The target is an effective electron mass of 0.15 mₑ, with a tolerance of 0.01 mₑ. There are 11 crystals that contain zinc to choose from. Each effective electron mass comes from a PBEsol+D3 calculation in SIESTA. Before these calculations, all structures had been relaxed with PBEsol.

For reference, the table gives the band gap of all candidates. The numbers are from earlier calculations.

\begin{tabular}{lrr}
\hline
candidate & structure & band gap (eV) \\
\hline
MgZn2Cd3Te6 & P3m1 & 1.0 \\
MgZn5O6 & P31m & 1.3 \\
MgZn4S5 & I-4 & 2.6 \\
Mg2ZnCdO4 & Pm & 1.2 \\
MgZnHgTe3 & Cm & 0.8 \\
MgZnSiO4 & I2\_12\_12\_1 & 3.4 \\
Zn7Se2S5 & I-4m2 & 2.0 \\
Zn6Cd2SeS7 & P3m1 & 1.4 \\
ZnSiO3 & Imm2 & 2.7 \\
Zn7Se6S & Imm2 & 1.5 \\
Na2ZnSnO4 & C2/m & 1.7 \\
\hline
\end{tabular}

Earlier results for crystals that contain zinc show a trend. Those with a larger band gap mostly have a larger effective electron mass. This trend guides the choice of candidates.

The first candidate is MgZn4S5. Its effective electron mass comes out as 0.18 mₑ. This is too high. So a crystal with a smaller band gap is next: Zn7Se2S5, with 2.0 eV. It gives 0.15 mₑ. The search is complete after two runs. This crystal meets the target.